Here, 16 crystals that contain hafnium are candidates. One of them should have a maximum zone-centre phonon frequency without LO shift of 656.0 cm⁻¹, within 20.0 cm⁻¹. The candidates are calculated one by one with optB88-vdW, using CP2K. The mean nearest-neighbour distance of each candidate is known from earlier calculations. The values are listed below.

| candidate | mean nearest-neighbour distance (Å) |
|---|---|
| HfMoN2 (P-6m2) | 2.2076 |
| HfZnCu2S4 (I-42m) | 2.3484 |
| Hf4TeSe7 (Cm) | 2.7004 |
| Hf2SnS6 (C2/m) | 2.5416 |
| Zr3HfSe8 (P-3m1) | 2.6930 |
| HfVN2 (P-6m2) | 2.1482 |
| HfSiGe (Fdd2) | 2.6980 |
| HfSiC2 (P3m1) | 1.9850 |
| Hf2CN4 (P-3m1) | 1.7203 |
| HfSiO4 (Cmmm) | 1.8567 |
| HfSn3SeS7 (Pm) | 2.5939 |
| HfWN2 (P-6m2) | 2.1904 |
| HfPtSe2S2 (Pm) | 2.5004 |
| Hf3SeS5 (R3) | 2.5538 |
| ZrHfSe3S (P3m1) | 2.6478 |
| ZrHfO4 (P-4m2) | 2.0698 |

It has been found for crystals that contain hafnium that, where the mean nearest-neighbour distance is larger, the maximum zone-centre phonon frequency without LO shift is mostly lower. This guides the search. For ZrHfSe3S, taken first, a maximum zone-centre phonon frequency without LO shift of 310.4 cm⁻¹ is found. The value is too low. The next candidate, HfPtSe2S2, has a smaller mean nearest-neighbour distance (2.5004 Å). For it, 321.1 cm⁻¹ is obtained. Too low a value is found. Next comes HfWN2, whose mean nearest-neighbour distance is smaller, at 2.1904 Å. The result is 601.6 cm⁻¹. A linear estimate points to a mean nearest-neighbour distance of about 2.1303 Å. Among the remaining crystals, HfVN2 is closest (2.1482 Å). For it, 638.7 cm⁻¹ is found. The crystal sought has therefore been found.